Selecting from elemental crystals for a required maximum zone-centre phonon frequency without LO shift

Among 13 elemental crystals, we search for one whose maximum zone-centre phonon frequency without LO shift is 69.72 cm⁻¹ within 6.00 cm⁻¹. The candidates are calculated one by one with PET-OMAD-S, using UPET 0.3.1. Earlier calculations provide the bulk modulus of every candidate, as summarized in the following table.

| candidate | bulk modulus (GPa) |
|---|---|
| Sc (hcp) | 48.4 |
| Rh (hcp) | 300.1 |
| Cu (P6_3/mmc) | 152.0 |
| Ba (hcp) | 6.6 |
| Os (hcp) | 384.0 |
| Te (P3_221) | 32.5 |
| Ge (I4_1/amd) | 77.4 |
| Sb (R-3m) | 38.5 |
| Sn (I4_1/amd) | 54.1 |
| Ge (diamond) | 64.2 |
| Na (hcp) | 8.0 |
| Re (hcp) | 331.1 |
| Si (diamond) | 87.8 |

To choose among the candidates, we relied on a trend seen in earlier results for elemental crystals: a higher bulk modulus mostly comes with a higher maximum zone-centre phonon frequency without LO shift.

1. First we calculate Rh and obtain 243.82 cm⁻¹.
2. To bring the value down, we take Si, which has a lower bulk modulus (87.8 GPa). This gives 505.87 cm⁻¹.
3. With Si the value went the wrong way, contrary to the rule of thumb. This shows that the bulk modulus alone does not decide the result, and the search goes on. Since the value is too high, the next choice is Ba, with a lower bulk modulus of 6.6 GPa. Its result is 67.82 cm⁻¹.

This is within the tolerance of the target value, so this crystal is the one we wanted and no further candidates need to be checked.